Finding the biaxial strain in the (001) plane that gives Zn3TeS2 (I-4m2) a chosen mean nearest-neighbour distance

At which biaxial strain in the (001) plane does the mean nearest-neighbour distance of Zn3TeS2 (I-4m2) reach 2.409 Å, within 0.002 Å? This section answers the question with PBE calculations in the unnamed plane-wave code. Calculations are available at -4.5, -3, -1.5 and 0 % and at no other settings.

The first run, at 0 %, gives 2.432 Å. We know that stretching a crystal usually moves its atoms apart. With the current value too high, this points to −1.5 % as the next setting, which gives 2.420 Å. The last two runs define a straight line, which crosses the target at about −2.9 %. At −3 %, the nearest available setting, the result is 2.409 Å. This is within the tolerance, so the search ends after three runs.